Films that contain silicon and the search for a wanted work function

Which of 12 films that contain silicon has a work function of 4.835 eV, within 0.050 eV? We calculate the work function with PBE in Quantum ESPRESSO, one candidate at a time.

For each candidate, the mean nearest-neighbour distance is already known from previous calculations. The table collects these values.

```
candidate          crystal structure                     film  mean nearest-neighbour distance (Å)
Co2NiSi6(101)                 I4/mmm                    3.7 Å                                 2.30
Ba2Ca3Si10(11-20)                  –  10 Å, Ba at the surface                                 2.62
Ca3La2Si10(11-20)                  –  10 Å, La at the surface                                 2.62
CoSi2(111)                  fluorite                   12.4 Å                                 2.30
HfPtSi2(100)                  Pmn2_1                    6.2 Å                                 2.55
MoSi3C4(11-20)                  P3m1                    7.8 Å                                 1.86
CoNiSi2(010)                  Pmc2_1                   11.7 Å                                 2.26
TaW2Si2Ge(010)                     –   8 Å, Ta at the surface                                 2.67
Ni4Si3Ge(100)                      –  10 Å, Ge at the surface                                 2.31
TiSi(010)                       Cmmm                   12.5 Å                                 2.63
ZrTiSi4(110)                    F222                    6.4 Å                                 2.51
TiSiN2(11-20)                   R-3m                    6.9 Å                                 1.94
```

The choice of the next candidate follows a trend seen in earlier results for films that contain silicon: a larger mean nearest-neighbour distance mostly comes with a smaller work function. We begin with TiSi(010), which gives 3.563 eV. We are below the target and move to TiSiN2(11-20), whose mean nearest-neighbour distance of 1.94 Å is smaller. This gives 4.096 eV. This result is too low, so we turn to a crystal with a smaller mean nearest-neighbour distance: MoSi3C4(11-20), whose mean nearest-neighbour distance is 1.86 Å. It gives 4.788 eV. Here the result agrees with the target of 4.835 eV, which identifies this crystal as the one sought.